For MoTe2 (P6_3/mmc), we look for the biaxial strain in the (0001) plane at which the band gap comes to 0.73 eV, allowing 0.01 eV either way. We use rev-vdW-DF2 in VASP 6.6.1 for each calculation. Only the settings -0.75, 0, +0.75 and +1.5 % can be used for the runs, so we have to pick from this list.

Our first run is at 0 %. It gives 0.70 eV. This value is below the target. With only one run, we cannot yet tell which direction helps, so we try +0.75 % next and get 0.66 eV.

If we draw a straight line through the last two results, it hits the target at about -0.56 %. We run the nearest available setting, -0.75 %, and get 0.73 eV. Good, that lies within the tolerance of the target value. The search ends here.